The band gap of GeBiSb3Te7 (P3m1) is to be brought to 0.37 eV, within 0.01 eV, by varying the biaxial strain in the (0001) plane. Each run is an LDA calculation in GPAW 26.7.0. The crystal structures were relaxed beforehand with r2SCAN+rVV10. Only the settings -1.5, -0.75, 0, +0.75 and +1.5 % are available for runs.

Starting at 0 %, the result is 0.28 eV.

Too low. With one run the direction is unknown, so a second run is made at +0.75 %. It gives 0.23 eV.

The last two runs give a linear estimate of about -1.35 %. At -1.5 %, the nearest available setting, the result is 0.37 eV.

That is within the tolerance. The search stops here, after three runs.

The table lists every run, in order of execution.

```
strain (%)  band gap (eV)
0                    0.28
0.75                 0.23
-1.5                 0.37
```